### Finding the biaxial strain in the (001) plane that gives HgH4C3NCl2 (P-1) a chosen band gap

The goal here is to find the biaxial strain in the (001) plane at which HgH4C3NCl2 (P-1) has a band gap of 4.345 eV, within 0.007 eV. We answer this with HSE06+D3, using VASP. Keep in mind that the settings are fixed in advance. Only 0, +1, +2 and +3 % can be used.

The first run, at 0 %, gives 4.209 eV. The first run was made at an extreme setting, and the result was below the target. This leaves settings on one side only. We therefore try +2 % next and obtain 4.300 eV. The last two runs define a straight line, which crosses the target at about +3.0 %. At +3 %, the nearest available setting, the result is 4.343 eV. This meets the tolerance, and the search finishes.